The task is to find the biaxial strain in the (100) plane that brings the volume per atom of FeCoNi (I4mm) to 11.46 Å³, within 0.03 Å³. Each run is a calculation with PBE in VASP. The choice of setting is limited. A run can be made at -2, -1, 0, +1 and +2 % only.

The first run, at 0 %, gives 11.19 Å³. The current value is too low. We recall that stretching a crystal usually gives it more volume. This points to +2 % as the next setting, and the calculation gives 11.47 Å³. This lies within the tolerance of the target, so the search ends. By interpolation, the setting for exactly 11.46 Å³ is about +1.93 %.